The aim is to find the biaxial strain in the (110) plane that brings the density of ZrTiPb2O6 (I4/m) to 8.088 g/cm³, with a tolerance of 0.020 g/cm³. Runs were done with PBEsol in VASP. The available settings are limited to -1, 0, +1 and +2 %.

The first run, at 0 %, gives 8.309 g/cm³.

The value so far is too high. Since stretching a crystal usually lowers its density, the next run uses +1 %, which gives 8.205 g/cm³.

A straight line through the last two runs reaches the target at about +2.1 %. The nearest available setting is +2 %, which gives 8.100 g/cm³.

The target of 8.088 g/cm³ is thus met within tolerance, and the search stops here.